# Exercise: choosing among crystals that contain tellurium by effective hole mass

Which of these 12 crystals that contain tellurium reaches an effective hole mass of 0.34 mₑ, within 0.01 mₑ? Candidates are calculated singly with PBE in SIESTA 5.4.2. A separate method, PBEsol, was used to relax the structures first.

Start from minimum direct gap, known for each candidate from earlier calculations.

| candidate | structure | minimum direct gap (eV) |
|---|---|---|
| Zn6Te2SeS3 | P3m1 | 0.622 |
| Cd4TeSeS2 | Cm | 0.644 |
| BaTe | rock salt | 2.375 |
| Zn5CdTe5S | P3m1 | 0.480 |
| Mg2Zn2Te3S | Pm | 0.836 |
| Cd5Te4Se | R3m | 0.586 |
| ZnBeCd4Te4Se2 | P3m1 | 0.524 |
| KSc2AgTe4 | P2/m | 0.428 |
| MgCd4Te5 | I-4m2 | 1.155 |
| Mg5TeSe2S2 | I4mm | 1.831 |
| Zn5Te2S3 | C2 | 1.838 |
| MgZnHgTe3 | P3m1 | 0.718 |

Guide: in earlier results for crystals that contain tellurium, the effective hole mass is mostly larger where the minimum direct gap is larger. The first candidate is KSc2AgTe4, with an effective hole mass of 0.25 mₑ. The result is below the target, so we move to a larger minimum direct gap and take MgCd4Te5, at 1.155 eV. Result: 0.22 mₑ. With MgCd4Te5, the result departs from the target despite the rule of thumb. Minimum direct gap is therefore not everything, and we proceed. Since the value is too low, Zn5Te2S3 follows, its minimum direct gap being larger at 1.838 eV. It yields 0.34 mₑ. Its value matches 0.34 mₑ within the tolerance, so this is the crystal looked for.